# Target maximum zone-centre phonon frequency without LO shift in crystals of three elements: candidate search

Target: a maximum zone-centre phonon frequency without LO shift of 160.20 cm⁻¹, within 20.00 cm⁻¹, among 15 crystals of three elements. Candidates are calculated one at a time with LDA in SIESTA.

Candidates and their known mean atomic mass:

| candidate | structure | mean atomic mass (u) |
|---|---|---|
| GaSbAs2 | P3m1 | 85 |
| BaSiO3 | cubic perovskite | 43 |
| SrRu2O6 | P-31m | 43 |
| CuPbTe2 | P4/mmm | 131 |
| AgGaS2 | I-42d | 60 |
| ScGaSb2 | P3m1 | 90 |
| ZnHgS2 | P-6m2 | 83 |
| MgZnSe2 | R3m | 62 |
| MgCdS2 | R-3m | 50 |
| LiInSe2 | P-4m2 | 70 |
| AgSnB | P6_3/mmc | 79 |
| TiSnBr6 | Fm-3m | 81 |
| NiAu2Sn | P4/mmm | 143 |
| NbAgRu2 | Heusler | 101 |
| Li2Ag4S3 | P-3m1 | 60 |

The choice relies on earlier results for crystals of three elements: where the mean atomic mass is higher, the maximum zone-centre phonon frequency without LO shift is mostly lower. The search begins with MgCdS2, which gives 397.17 cm⁻¹. A candidate with a higher mean atomic mass should bring the value down. The next one is NbAgRu2, whose mean atomic mass is 101 u, and it gives 216.55 cm⁻¹. Above target. CuPbTe2, whose mean atomic mass is higher at 131 u, gives 165.98 cm⁻¹. This crystal satisfies the search for 160.20 cm⁻¹. Total: three runs.